### Candidates for a target formation energy among crystals of space group I-4m2

Among 11 crystals of space group I-4m2, one with a formation energy of -3.2425 eV/atom, within 0.1000 eV/atom, is sought. Calculations use LDA in GPAW 26.7.0, one candidate per run. Candidate mean nearest-neighbour distances from earlier calculations are tabulated below.

| candidate | mean nearest-neighbour distance (Å) |
|---|---|
| GeBi2Se4 | 2.79 |
| Ga3As2N | 2.23 |
| LaYV2O8 | 1.80 |
| LaTaSiGeO8 | 1.79 |
| GeBi2S4 | 2.69 |
| ZnCd2Te2S | 2.56 |
| ScTaSi2O8 | 1.70 |
| Ga2TlP3 | 2.40 |
| LiLaGa3 | 2.65 |
| ZrTiO4 | 1.96 |
| GeBi2Te4 | 2.97 |

Earlier results for crystals of space group I-4m2 show that a larger mean nearest-neighbour distance mostly goes with a higher formation energy. This guides the choice among crystals of space group I-4m2.

1. Candidate 1: LiLaGa3. Result: -0.5784 eV/atom.
2. The last value is too high. Moving to a smaller mean nearest-neighbour distance, the next candidate is LaYV2O8, with 1.80 Å. It gives -3.3407 eV/atom.

The target of -3.2425 eV/atom is met by this crystal, and the search stops here.